The aim is to find, among 10 films that contain lanthanum, one with a band gap of 3.797 eV within 0.100 eV. Candidates are calculated one after the other with PBEsol in Quantum ESPRESSO.

Values of the mean nearest-neighbour distance for all candidates were available from earlier calculations and are collected below.

| candidate | crystal structure | film | mean nearest-neighbour distance (Å) |
|---|---|---|---|
| KLaTi2O6(100) | I-42m | 8.2 Å | 1.994 |
| LaTaN2O(110) | Fmmm | 8.4 Å | 2.061 |
| La2CdHg(110) | – | 11 Å, Hg at the surface | 3.246 |
| LaScO3(001) | Pnma | 8.5 Å | 2.108 |
| CaLaSi2(001) | – | 8 Å, La at the surface | 2.734 |
| BaSr2La3(11-20) | – | 12 Å, Ba at the surface | 3.588 |
| LaAgF4(11-20) | R-3m | 4.1 Å | 2.205 |
| LaAgO2(11-20) | R-3m | 3.8 Å | 2.047 |
| Ba2LaSbO6(010) | C2/m | 9.1 Å | 2.157 |
| KLaC2O6(010) | C2/m | 5.0 Å | 1.537 |

For films that contain lanthanum, earlier results indicate that the band gap is mostly smaller where the mean nearest-neighbour distance is larger. The choice of candidates follows this. Starting with CaLaSi2(001), the result is 0.000 eV. Being below the target, this calls for a smaller mean nearest-neighbour distance. KLaC2O6(010), at 1.537 Å, gives 3.841 eV. With a result inside the tolerance, this is the crystal sought, found after two runs.